Among 11 films that contain lutetium, one with an electron affinity of 1.91 eV is wanted. Results within 0.06 eV count as a match. The electron affinity comes from r2SCAN calculations in GPAW, done for one candidate after another. We begin with known values. The following table gives the band gap of each candidate from earlier calculations.

```
candidate      crystal structure    film  band gap (eV)
Lu2S3(0001)                 R-3c   6.0 Å          2.336
LuPO4(110)              I4_1/amd   9.6 Å          5.333
LuYO3(11-20)                P3m1   7.3 Å          3.120
LuScAlN3(010)               Imm2   9.0 Å          1.037
LuOF(0001)                  R-3m  18.6 Å          5.104
LuInO3(10-11)                R-3   9.2 Å          2.185
KLuS2(11-20)                R-3m   8.0 Å          3.034
LuVO4(001)                I4_1/a  11.0 Å          2.901
NaLuS2(11-20)               R-3m   7.7 Å          2.990
CsLuS2(11-20)               R-3m   5.9 Å          2.203
LuF3(11-20)                P-3m1   3.9 Å          7.316
```

We use a trend to guide the search. For films that contain lutetium, earlier results link a larger band gap to a smaller electron affinity in most cases.

The first crystal to be calculated is LuScAlN3(010). It gives 2.60 eV. This is too high. The next choice is Lu2S3(0001), which has a larger band gap of 2.336 eV. Its result is 2.55 eV. This result is too high. So the next candidate should have a larger band gap. I chose LuYO3(11-20), with a band gap of 3.120 eV. It gives 1.44 eV. A linear estimate from the last two results gives a band gap of about 2.788 eV. The closest remaining candidate is LuVO4(001), at 2.901 eV. Its result is 4.84 eV. The last result is above the target. So I looked for a larger band gap. KLuS2(11-20) has a band gap of 3.034 eV and gives 1.90 eV. This crystal meets the target. No further candidates need to be checked.